### Searching crystals of three elements for one with a wanted minimum direct gap

Here is how I searched the 14 crystals of three elements for one with a minimum direct gap of 1.20 eV, to within 0.10 eV. Each minimum direct gap was calculated separately with PBE+rVV10L in VASP. For the structures, I took the ones previously relaxed with PBEsol. The table below lists the mean atomic mass of each candidate, which was already known.

\begin{tabular}{lrr}
\hline
candidate & structure & mean atomic mass (u) \\
\hline
Pb2SeS & R-3m & 131 \\
Si4Ge5Sn & Cm & 59 \\
ZrSiC2 & R3m & 36 \\
Li3AsO4 & I4/mmm & 20 \\
Ga2InP3 & C222 & 58 \\
Li3TaO4 & I4/mmm & 33 \\
ZrTi3O8 & P-4m2 & 30 \\
RbAuO2 & Cmcm & 79 \\
MgGeO3 & R-3 & 29 \\
YNbO4 & Pmn2\_1 & 41 \\
LiInO2 & I4\_1/amd & 38 \\
Zr3HfS8 & C2/c & 59 \\
ZrTiO4 & Pmc2\_1 & 34 \\
HfSi5C6 & P3m1 & 33 \\
\hline
\end{tabular}

Among crystals of three elements, a higher mean atomic mass has mostly gone with a smaller minimum direct gap in earlier results, which helped decide which candidate to try.

The first candidate was Li3AsO4, with a minimum direct gap of 2.12 eV.

This was too high, which called for a higher mean atomic mass. I chose YNbO4 at 41 u, and the result was 2.79 eV.

Against expectation, the value for YNbO4 drifted away from the target, a sign that the mean atomic mass is not all that matters. I went on searching. To bring the value down, the next candidate needed a higher mean atomic mass, so I took Si4Ge5Sn (59 u), which gave 0.55 eV.

On a straight line through the previous two points the target falls at a mean atomic mass of about 54 u. Taking the nearest candidate left, Ga2InP3 (58 u), gave 1.17 eV.

This is therefore the crystal the search was meant to find, reached after four runs.